# Locating a desired density of states near the Fermi level among crystals with the rock-salt structure

The question here is which of 10 crystals with the rock-salt structure has a density of states near the Fermi level of 0.14 states/eV per atom, within 0.01 states/eV per atom. I calculated the density of states near the Fermi level for one candidate at a time with PBEsol+D3 in GPAW.

The following table gives the known mean atomic mass for every candidate.

| candidate | mean atomic mass (u) |
|---|---|
| AlP | 28.98 |
| GaP | 50.35 |
| SiC | 20.05 |
| InTe | 121.21 |
| GaS | 50.89 |
| GaAs | 72.32 |
| AlAs | 50.95 |
| InAs | 94.87 |
| BP | 20.89 |
| InP | 72.90 |

For crystals with the rock-salt structure, earlier results indicate that the density of states near the Fermi level is mostly higher where the mean atomic mass is higher. I chose the candidates accordingly. A first calculation for GaAs gave 0.53 states/eV per atom. As the result was above the target, the next candidate needed a lower mean atomic mass. SiC, with 20.05 u, gave 0.14 states/eV per atom. With this result inside the tolerance, this crystal is the one sought, found after two runs.